Calculations with PBEsol in the unnamed code, made for one candidate at a time, are to find which of 12 crystals that contain nitrogen has an elastic constant C12 of 62.52 GPa, within 8.00 GPa. The table below lists the volume per atom of each candidate, taken from calculations made earlier.

| candidate | structure | volume per atom (Å³) |
|---|---|---|
| Ca6SnBiN2 | Fm-3m | 22.672 |
| Fe2N3 | P-3m1 | 8.046 |
| TaNbVN3 | P-6 | 10.469 |
| TiTaNbN3 | I4mm | 10.129 |
| HfGe5N8 | R-3m | 10.595 |
| Sc4AlN5 | I4/m | 10.646 |
| HfNb2WN4 | P-6m2 | 10.528 |
| ZrTaCN | P4/mmm | 11.427 |
| HfTi2C2N | P-3m1 | 10.477 |
| Y3MgN | Pm-3m | 22.437 |
| Sc3AlN4 | R-3m | 10.438 |
| In2AsN | P-4m2 | 20.957 |

The choice of candidates rests on earlier results for crystals that contain nitrogen: in these, a larger volume per atom usually comes with a lower elastic constant C12.

First, HfGe5N8 is calculated. Its elastic constant C12 comes out as 129.08 GPa. Too high a result calls for a larger volume per atom. The choice falls on ZrTaCN, whose volume per atom is 11.427 Å³, and it gives 250.40 GPa. The result for ZrTaCN moved away from the target, against the rule of thumb, so the volume per atom is not all that counts. The search goes on. To bring the value down, a crystal with a larger volume per atom is needed. Ca6SnBiN2, with 22.672 Å³, gives 31.17 GPa. A straight line through the last two results suggests a volume per atom near 21.064 Å³. In2AsN, at 20.957 Å³, is the nearest remaining candidate and yields 59.38 GPa. This crystal meets the target, and the search ends after four runs.